This example searches among 14 crystals that contain tungsten. The goal is a density of 4.5 g/cm³, within 0.5 g/cm³. Each run calculates one candidate with PBE in VASP 6.6.1. The mean atomic mass is known in advance for each crystal. Here are the values.

<table>
<tr><th>candidate</th><th>structure</th><th>mean atomic mass (u)</th></tr>
<tr><td>Sr3HfW</td><td>Pm-3m</td><td>125.0</td></tr>
<tr><td>MgW</td><td>WC type</td><td>104.1</td></tr>
<tr><td>WTe3</td><td>Fm-3m</td><td>141.7</td></tr>
<tr><td>WSi4</td><td>Im-3m</td><td>59.2</td></tr>
<tr><td>RuW3</td><td>I4/mmm</td><td>163.1</td></tr>
<tr><td>Zr3WSi</td><td>Pm-3m</td><td>97.1</td></tr>
<tr><td>Ca3W</td><td>I4/mmm</td><td>76.0</td></tr>
<tr><td>WSn</td><td>Cmcm</td><td>151.3</td></tr>
<tr><td>TaWSi4</td><td>P6/mmm</td><td>79.5</td></tr>
<tr><td>AuW</td><td>zinc blende</td><td>190.4</td></tr>
<tr><td>MgW</td><td>R-3m</td><td>104.1</td></tr>
<tr><td>W4N</td><td>P-4m2</td><td>149.9</td></tr>
<tr><td>WSiS2N</td><td>P4/mmm</td><td>58.0</td></tr>
<tr><td>Al6W</td><td>P4/mmm</td><td>49.4</td></tr>
</table>

To choose, we look at earlier results for crystals that contain tungsten. There, a higher density mostly goes with a higher mean atomic mass.

First we calculate W4N. This gives 17.4 g/cm³. We are too high. A crystal with a lower mean atomic mass should help. Al6W has 49.4 u and gives 4.8 g/cm³. This is the crystal sought. We found it after two runs.